Finding the pressure that gives LiZnN (half-Heusler) a chosen minimum optical phonon frequency

In this part I wanted to find out at which pressure the minimum optical phonon frequency of LiZnN (half-Heusler) reaches 401.8 cm⁻¹, within 3.0 cm⁻¹. To answer this I ran calculations with LDA in VASP 6.6.1. The settings available to me were 0, 5, 10 and 15 GPa, and no others.

I began with a run at 0 GPa, which gave 355.4 cm⁻¹.

Since I had started at one end of the range and the result was too low, I could only move in one direction. I chose 10 GPa next, and it gave 400.7 cm⁻¹. Because this result is within the tolerance of the target, I did not need any further runs.